Take SiGeN2O (Cm). We change its strain along [010] under uniaxial stress until the minimum direct gap is 3.205 eV, within 0.010 eV. The calculations are PBE, done in VASP. The catch is that runs exist for 0, +1, +2 and +3 % and for nothing in between.

Start with 0 %. The value comes out at 3.407 eV.
With the extreme setting yielding an excessive value in the first run, the remaining candidates all lie on a single side. The subsequent calculation at +2 % returns 3.278 eV.
A linear estimate from the last two points puts the target near +3.1 %. We run at +3 %, the closest available setting. That gives 3.199 eV.
That is close enough to the target. The search took three runs.